Calculations in VASP 6.6.1 with r2SCAN+rVV10 give the minimum direct gap of one candidate at a time. The search covers 13 crystals of space group P-3m1 that contain sulfur. The target is 0.498 eV, within 0.100 eV.

We start from earlier calculations. They give the following mean nearest-neighbour distance for the candidates.

\begin{tabular}{lr}
\hline
candidate & mean nearest-neighbour distance (Å) \\
\hline
TiSn2Se4S2 & 2.619 \\
In2Ge2S5 & 2.605 \\
TiSnS4 & 2.498 \\
BeS & 2.086 \\
HfPtSe2S2 & 2.525 \\
BS & 1.823 \\
Zr2SN2 & 2.271 \\
GaInS2 & 2.430 \\
CaAg2S2 & 2.669 \\
Sb2S3 & 2.705 \\
PtSnS4 & 2.479 \\
ZrPtSe2S2 & 2.539 \\
GeSb4Te6S & 2.967 \\
\hline
\end{tabular}

A rule from earlier results applies to crystals of space group P-3m1 that contain sulfur. Those with a larger mean nearest-neighbour distance mostly have a smaller minimum direct gap. So the mean nearest-neighbour distance guides the choice.

The first candidate is BeS. Its minimum direct gap comes out at 5.181 eV. Above target, so the search turns to a larger mean nearest-neighbour distance. GeSb4Te6S has 2.967 Å and gives 0.344 eV. Below target, so the search turns to a smaller mean nearest-neighbour distance. Sb2S3 has 2.705 Å and gives 0.605 eV. Summary of the search: three runs in total, and no crystal found. Judging by the results and the guiding rule, the wanted mean nearest-neighbour distance lies between 2.705 Å and 2.967 Å. No untried candidate has a value in this interval. Nearest was Sb2S3, with 0.605 eV.